Screening crystals that contain selenium for a target minimum direct gap

Runs with G0W0@PBE in ABINIT are made on 8 crystals that contain selenium, one candidate at a time, to find one with a minimum direct gap of 1.679 eV to within 0.090 eV. Before these calculations, all structures were relaxed with r2SCAN.

Each candidate's mean atomic mass is already on hand and is given in the table below.

| candidate | mean atomic mass (u) |
|---|---|
| BeSe (zinc blende) | 44 |
| HgSe (P3_121) | 140 |
| Sr3SeO2 (P-3m1) | 62 |
| GaCuSeS (Pmm2) | 61 |
| CsAu3Se2 (P-3m1) | 147 |
| Ba3SeO2 (P-3m1) | 87 |
| BeCdSeS (Pmm2) | 58 |
| MgSe (wurtzite) | 52 |

As a guide: in earlier results for crystals that contain selenium, a higher mean atomic mass usually came with a smaller minimum direct gap.

First up is BeCdSeS, which gives 2.564 eV.

Since that is too high, Ba3SeO2 is run next for its higher mean atomic mass (87 u). It gives 3.062 eV.

Ba3SeO2 does not follow the rule of thumb: its result is further from the target. Mean atomic mass alone is not enough to guide the choice, and we go on. As the result is above the target, the next candidate should have a higher mean atomic mass. HgSe, at 140 u, comes out at 1.739 eV.

That is the one. Three runs in all.